The aim is to find the share of Ge replaced by Si at which the density of GeO2 (P4_12_12) reaches 2.955 g/cm³ within 0.070 g/cm³. Each run uses PBE in GPAW. Only the settings 0, 25, 50, 75 and 100 % are available for calculation.

Starting at 100 %, the result is 2.191 g/cm³. A value that is too low at the end of the range leaves only one direction open. This was the case for the first run. The next run used 75 %. The calculation gave 2.589 g/cm³. A linear estimate gives about 52 %. The nearest setting that can be used is 50 %. It gives 2.995 g/cm³. This result matches the target of 2.955 g/cm³ within the tolerance. The search ends here, after three runs.